This report follows a search among 13 crystals that contain hafnium. The target is a maximum zone-centre phonon frequency without LO shift of 755.58 cm⁻¹ within 20.00 cm⁻¹, and we calculate each candidate with MACE-MPA-0 in MACE 0.3.16. The table shows the mean nearest-neighbour distance of every candidate, taken from earlier calculations.

```
candidate	structure	mean nearest-neighbour distance (Å)
Ca2ZrHfO6	Fm-3m	2.23
Hf3Sn3N8	Imm2	2.11
Hf2SN	Pmm2	2.41
Sr2HfTaO6	C2/m	2.16
BaSrHfVO6	F-43m	2.17
Hf3Ta3Al2C4	P3m1	2.34
HfTiTa2Si4	R3m	2.55
Hf2Ta3WC6	Cm	2.21
HfCo2Cu	P3m1	2.52
HfTiSnN3	P3m1	2.23
HfMoC	P3m1	2.18
SrHfTi2O6	P4/mmm	2.08
HfAu2	I4/mmm	2.88
```

The search relies on earlier results for crystals that contain hafnium, in which a larger mean nearest-neighbour distance mostly comes with a lower maximum zone-centre phonon frequency without LO shift. The first candidate is Hf2Ta3WC6, and its maximum zone-centre phonon frequency without LO shift comes out at 732.39 cm⁻¹. Too low. We therefore turn to HfMoC, whose mean nearest-neighbour distance is smaller at 2.18 Å, and obtain 476.50 cm⁻¹. For HfMoC, the value moves the wrong way despite its mean nearest-neighbour distance. So mean nearest-neighbour distance is not the only factor, and the search continues. To bring the value up, we take SrHfTi2O6, a crystal with a smaller mean nearest-neighbour distance of 2.08 Å. The result is 775.06 cm⁻¹. This crystal meets the criterion, and the search closes.